At what biaxial strain in the (0001) plane does LaYO3 (P-3m1) get an effective hole mass of 6.340 mₑ, within 0.100 mₑ? Calculations with r2SCAN+D3(BJ) in the unnamed plane-wave code answer that. The crystal structures had been relaxed with LDA before these calculations. Runs were only possible at -1.6, -0.8, 0 and +0.8 %, so the answer is limited to those points.

First try: 0 %, which gives 7.546 mₑ. Since the value is too high and a single point gives no direction, I tried −0.8 % next, which gives 6.742 mₑ.

Since the change was in the right direction but too small, −1.6 % comes next, with 6.301 mₑ. That is within tolerance of the target, so the search stops here.